To find which of 12 crystals that contain tellurium reaches a transverse speed of sound of 1.93 km/s, to within 0.04 km/s, the candidates go through PET-MAD-S 1.6 calculations in UPET 0.3.1 one at a time.

Earlier calculations supply one number per candidate, the volume per atom:

\begin{tabular}{lr}
\hline
candidate & volume per atom (Å³) \\
\hline
Cu2HgGeTe4 (Aem2) & 29.074 \\
Zn2Cd2TeSe2S (P3m1) & 26.209 \\
V3GeTe5Se (Fmm2) & 21.045 \\
Li2AlGaTe4 (I-4) & 30.001 \\
Sn4Te3SeS4 (R3m) & 28.193 \\
Mg3CdTeSeS2 (Pmm2) & 26.649 \\
Cs2HgTeS (Pmc2\_1) & 42.828 \\
Hg5TeS4 (I-4m2) & 27.836 \\
In2BiSbTe4 (C2/m) & 33.167 \\
MgHgTeSe (R3m) & 31.115 \\
MgCd2TeS2 (Cc) & 27.387 \\
Mg2Hg2TeSe3 (Cm) & 29.561 \\
\hline
\end{tabular}

Earlier results for crystals that contain tellurium show that those with a larger volume per atom mostly have a lower transverse speed of sound. This guides the choice of the next candidate.

The first candidate is Mg3CdTeSeS2, with a transverse speed of sound of 2.26 km/s.

That is too high, so the next candidate should have a larger volume per atom: Li2AlGaTe4, at 30.001 Å³. It gives 1.82 km/s.

A straight line through the last two results puts the target at a volume per atom of about 29.163 Å³. Of the crystals left, Cu2HgGeTe4 comes nearest, at 29.074 Å³, and gives 1.60 km/s.

Here the rule of thumb fails: Cu2HgGeTe4 takes the result away from the target. Clearly the volume per atom is not the whole story, and the search goes on. Since the result is too low, the search turns to MgCd2TeS2, whose volume per atom is smaller at 27.387 Å³. Its result is 1.93 km/s.

That matches the target of 1.93 km/s within the tolerance, so the search ends with this crystal.